Using PBE in CP2K, I searched for the biaxial strain in its plane at which ZrPtSe3S (single layer) has a minimum direct gap of 1.001 eV, within 0.005 eV. The available runs are at -1.5, -0.75, 0, +0.75 and +1.5 %, and computing at any other setting was not possible.

The first run, at 0 %, gives 0.975 eV. Since the value is too low and a single point gives no direction, I tried -0.75 % next, which gives 0.951 eV.

From a linear estimate through the last two runs, the target should be near +0.81 %. The closest available setting, +0.75 %, gives 0.998 eV. That is within tolerance of the target, so the search stops here.